## MgNi3O4 (Pm-3m): finding the pressure that gives a chosen lattice parameter c

Which pressure brings the lattice parameter c of MgNi3O4 (Pm-3m) to 7.1349 Å, within 0.0030 Å? Calculations with PBEsol, carried out in VASP, settle this. Runs are possible at 0, 1.5, 3 and 6 GPa and at no other setting.

At 0 GPa, the calculation yields 7.1452 Å. At this stage the value is too high. Because pressure usually shortens the lattice parameters, the search moves to 3 GPa. The result is 7.1115 Å. A straight line through the last two runs reaches the target at about 0.9 GPa. The nearest available setting is 1.5 GPa, and it gives 7.1279 Å. The results for 0 GPa and 1.5 GPa enclose the target of 7.1349 Å. These two settings are adjacent among those available. Neither is close enough to the target. The better of the pair is 1.5 GPa, at 7.1279 Å. A straight line through both results crosses the target at roughly 0.9 GPa.